Runs with PBE in GPAW 26.7.0 are used to find the pressure that brings the lattice parameter c of Ta2SiGe (Pmmm) to 4.70 Å, within 0.01 Å. The choice is limited to 0, 1.5, 3 and 6 GPa, since runs are possible only there.

The first result, at 3 GPa, is 4.74 Å. The value so far is too high. Since pressure usually shortens the lattice parameters, the next setting is 6 GPa, which gives 4.70 Å. That lies close enough to the target of 4.70 Å, and the search stops here.